### Tuning the Drude plasma energy of In (I4/mmm) by varying the pressure

At which pressure does the Drude plasma energy of In (I4/mmm) reach 11.06 eV, within 0.02 eV? Answered by AM05 calculations in Elk 10.4.9. All structures had been relaxed with PBEsol before these calculations. Only 0, 0.5, 1 and 1.5 GPa are available as settings.

At 0 GPa the result is 10.76 eV. Since the first run already sat at an end of the range and came out too low, the search can only move the other way. 1 GPa gives 10.96 eV.

By a linear estimate the target lies at about 1.50 GPa. Next run at 1.5 GPa, the nearest setting: 11.07 eV. The target of 11.06 eV is met within tolerance, so the search stops here.